Among 11 point defects in crystals that contain indium, one with a change in volume per atom of 0.958 % (tolerance 0.070 %) is sought. Each candidate is calculated separately, GFN1-xTB in tblite 0.8.0. From earlier calculations, the distance to the site's neighbours of each candidate is known:

```
candidate    crystal structure                      defect  mean distance to neighbours (Å)
Al3Ga2InAs6               P3m1                     16.7% C                             2.21
In5As2P3                  Imm2  Sn-doped, cell of 30 atoms                             2.56
AlIn4P5                    R3m                    8.33% Zn                             2.51
AlGaIn4P6                 P3m1  As-doped, cell of 36 atoms                             2.51
Al2GaInAsP3                 Cm  Zn-doped, cell of 48 atoms                             2.51
Ga5InAs3P3                  Cm                     11.1% S                             2.53
In3As2P                   Pmm2   S-doped, cell of 24 atoms                             2.60
Ga5InAs5P                 P3m1   S-doped, cell of 36 atoms                             2.48
In4As3P                   Amm2                    6.25% Pb                             2.70
GaIn3P4                    R3m                      25% Se                             2.60
AlGa2In3As6               P3m1  Te-doped, cell of 36 atoms                             2.64
```

Earlier results for point defects in crystals that contain indium show that those with a larger distance to the site's neighbours mostly have a larger change in volume per atom. This guides the choice of the next candidate.

The first candidate is In4As3P with 6.25% Pb. Its change in volume per atom comes out as 1.371 %. The result is too high. Moving to a smaller distance to the site's neighbours, Te-doped AlGa2In3As6 at 2.64 Å gives 1.001 %. This crystal meets the target within the tolerance. The search stops here.